The question is at which biaxial strain in the (001) plane the density of Ta3VC4 (P2_1/m) reaches 12.620 g/cm³, within 0.030 g/cm³. We answer it with PET-OMAD-S calculations in UPET 0.3.1. Keep in mind that the calculations are available at -2, -1, 0, +1 and +2 % and at no other settings.

A first calculation at 0 % returns 12.764 g/cm³. At this point the result is too high. It is known that stretching a crystal usually lowers its density. Following that, the next run uses +2 %, and the value there is 12.495 g/cm³. Fitting a straight line to the last two runs gives about +1.1 %. The nearest available setting, +1 %, yields 12.627 g/cm³. This falls inside the tolerance, so no further runs are needed. In total the search took three runs.

The table below lists all runs described above, in the order in which they were made.

```
strain (%)  density (g/cm³)
0                    12.764
2                    12.495
1                    12.627
```